At which biaxial strain in the (001) plane does the density of TiCu (P4/nmm) reach 6.282 g/cm³, within 0.009 g/cm³? We answer this with PBE calculations in GPAW. Keep in mind that runs can be done at 0, +1, +2 and +3 % and nowhere in between.

We start at 0 % and get 6.395 g/cm³. The value is too high. Since stretching a crystal usually lowers its density, the next setting to try is +2 %, which gives 6.278 g/cm³. This is within the tolerance, so the search stops here.